Search among films with (101) faces for a given net spin moment per atom

Which of 9 films with (101) faces has a net spin moment per atom of 1.68 μB, within 0.04 μB? The net spin moment per atom is calculated with r2SCAN in the unnamed plane-wave code, one candidate at a time. Structural relaxation used a different method, PBEsol.

For each candidate, the density of states near the Fermi level from earlier calculations is as follows.

| candidate | crystal structure | film | DOS within 0.2 eV of the Fermi level (states/eV per atom) |
|---|---|---|---|
| Ba3Mn6Sb2P4(101) | – | 11 Å, Sb at the surface | 0.595 |
| EuFe2As2(101) | I4/mmm | 11.0 Å | 0.876 |
| FeNi(101) | – | 10 Å, Fe at the surface | 0.681 |
| BaCr2As2(101) | I4/mmm | 7.6 Å | 0.431 |
| KFe2As2(101) | I4/mmm | 7.1 Å | 0.607 |
| BaMn2P2(101) | I4/mmm | 7.2 Å | 0.528 |
| Fe3Ni5Ru2(101) | – | 10 Å, Ru at the surface | 0.634 |
| Ba3Mn6As2P4(101) | – | 11 Å, As at the surface | 0.501 |
| Co5Si3Ge2(101) | P4/mmm | 10.8 Å | 0.436 |

Among films with (101) faces, a higher density of states near the Fermi level has mostly gone with a larger net spin moment per atom in earlier results, and the choice follows this. The search starts with KFe2As2(101), which gives 0.82 μB. To bring the value up, EuFe2As2(101) follows, whose density of states near the Fermi level of 0.876 states/eV per atom is higher. Result: 2.29 μB. Too high. Next comes FeNi(101), with a lower density of states near the Fermi level of 0.681 states/eV per atom, giving 1.79 μB. On a straight line through the last two points, the target lies near a density of states near the Fermi level of 0.638 states/eV per atom. Fe3Ni5Ru2(101) (0.634 states/eV per atom) is nearest and yields 1.38 μB. Outcome: no match. The results and the search rule set a window for density of states near the Fermi level from 0.634 states/eV per atom to 0.681 states/eV per atom. No untried candidate lies in the window. The closest result was 1.79 μB, for FeNi(101).